Zn3Hg2Te4Se (Imm2): solving for the biaxial strain in the (001) plane that yields a given strain normal to the plane

Goal of this workflow: a strain normal to the plane of 3.2 % (within 0.4 %) for Zn3Hg2Te4Se (Imm2), reached by adjusting the biaxial strain in the (001) plane. Each run is an LDA calculation in Quantum ESPRESSO 7.5. The settings available for a run are -3, -1.5, +1.5 and +3 %, and nothing in between.

Running at +1.5 % first, we obtain −2.0 %. We know that a crystal that is stretched in a plane usually gets thinner across it. With the current value too low, the workflow steps to −3 % and obtains 3.9 %. The target lies between the results at −3 % and +1.5 %, so we try −1.5 %, which sits between them. It gives 2.0 %. The closest result is 3.9 %, from −3 %, but it is still outside the tolerance. The target 3.2 % lies between the results for the neighbouring settings −3 % and −1.5 %, and a linear estimate places it at about −2.4 %.